Out of 9 crystals that contain lanthanum we seek one whose density of states near the Fermi level is 0.91 states/eV per atom to within 0.02 states/eV per atom, computing the density of states near the Fermi level for one candidate at a time with PBE in CP2K 2026.2. The geometries come from a prior relaxation with PBEsol, a method other than the one used for the properties.

The mean atomic mass of each candidate is already known and is listed below.

| candidate | structure | mean atomic mass (u) |
|---|---|---|
| La2AlRuO6 | Fm-3m | 50.19 |
| La2AlRuO6 | R-3 | 50.19 |
| La2VZnO6 | P4/mmm | 49.01 |
| LaYTi2O6 | Fm-3m | 41.95 |
| LaMnSi2 | Cmcm | 62.50 |
| LaTe | rock salt | 133.25 |
| LaRuC | P4/nmm | 84.00 |
| La2Sc2SiPb | I4mm | 100.50 |
| LaMg2 | cubic Laves | 62.51 |

For crystals that contain lanthanum, earlier results suggest that the mean atomic mass and the density of states near the Fermi level mostly rise together. Candidates with a higher mean atomic mass are therefore expected to have a higher density of states near the Fermi level.

1. Candidate 1 is La2AlRuO6 (Fm-3m), giving 0.37 states/eV per atom.
2. Because the last result falls short of the target, LaRuC is taken next for its higher mean atomic mass of 84.00 u. Its result is 0.91 states/eV per atom.

With this the search is complete. This crystal meets the target of 0.91 states/eV per atom within the tolerance.